Using PBE+D3(BJ) in GPAW, we search for the biaxial strain in its plane at which the minimum direct gap of InClO (single layer) equals 2.801 eV to within 0.009 eV. The geometries entering these calculations come from a prior relaxation with PBE. We should keep in mind that runs are possible only at -1.2, 0, +1.2 and +2.4 %.

Our first run is made at 0 % and returns 2.776 eV. The value is below the target, but from one run alone we cannot tell in which direction to go. A second run at −1.2 % gives 2.819 eV. The neighbouring settings −1.2 % and 0 % give results on either side of the target of 2.801 eV, yet neither falls within the tolerance. The closer of the two is −1.2 %, with 2.819 eV, and a straight line between the two results would reach the target at about −0.7 %.